### A crystal with a chosen longitudinal speed of sound among crystals of three elements

Candidates from a set of 10 crystals of three elements are calculated one at a time with PBEsol in VASP 6.6.1, until one shows a longitudinal speed of sound of 14.412 km/s within 0.200 km/s.

The table below lists the volume per atom of each candidate from earlier calculations.

\begin{tabular}{lrr}
\hline
candidate & structure & volume per atom (Å³) \\
\hline
Si6SnC5 & P31m & 12.55 \\
LiNi2Si & Heusler & 10.29 \\
PtSnTe4 & P2/m & 26.95 \\
FePI & Pmn2\_1 & 17.38 \\
Pb3Se2S & P-3m1 & 27.46 \\
Cs3RbBr4 & Pm-3m & 45.26 \\
NbRuAs & half-Heusler & 17.13 \\
SrAgO2 & P4/mmm & 14.55 \\
K3IBr2 & P-6m2 & 37.89 \\
B6PN5 & Cm & 6.77 \\
\hline
\end{tabular}

For crystals of three elements, earlier results link a larger volume per atom to a lower longitudinal speed of sound in most cases, which directs the search.

Starting with FePI, we find a longitudinal speed of sound of 5.412 km/s. Since the result is too low, the next candidate has a smaller volume per atom. For B6PN5 (6.77 Å³), we obtain 14.485 km/s. With 14.485 km/s, B6PN5 satisfies the target of 14.412 km/s, and the search ends after two runs.